## The net spin moment per atom of films with (010) faces: looking for a match

Here, 9 films with (010) faces are candidates for a net spin moment per atom of 0.18 μB, with a tolerance of 0.03 μB. Their net spin moments per atom are calculated singly with r2SCAN, run in VASP 6.6.1, until one fits. The geometries were not optimised in these calculations but taken from an earlier relaxation with PBEsol. For each candidate, the density of states near the Fermi level is already known from previous calculations:

| candidate | crystal structure | film | DOS within 0.2 eV of the Fermi level (states/eV per atom) |
|---|---|---|---|
| FeNiB2(010) | P2_1/m | 9.0 Å | 0.473 |
| CoNiCu(010) | Imm2 | 8.8 Å | 0.795 |
| V2CoSe4(010) | C2/m | 5.0 Å | 0.291 |
| Zr2VN3(010) | Immm | 6.7 Å | 0.345 |
| FeB4(010) | Pnnm | 7.9 Å | 0.295 |
| TiNbO4(010) | Pnc2 | 4.7 Å | 0.293 |
| Zr2VCN2(010) | Imm2 | 6.7 Å | 0.221 |
| NbVO4(010) | Pmma | 7.8 Å | 0.339 |
| NbMnP(010) | Pnma | 5.4 Å | 0.719 |

The choice of candidates is guided by a trend seen in earlier results for films with (010) faces, in which a higher density of states near the Fermi level is mostly accompanied by a larger net spin moment per atom.

The first candidate is FeNiB2(010), whose net spin moment per atom comes out as 0.33 μB.

Too high, then. Moving to a lower density of states near the Fermi level leads to Zr2VN3(010) (0.345 states/eV per atom), for which the calculation returns 0.17 μB.

This crystal fulfils the requirement, and no further candidates need to be examined.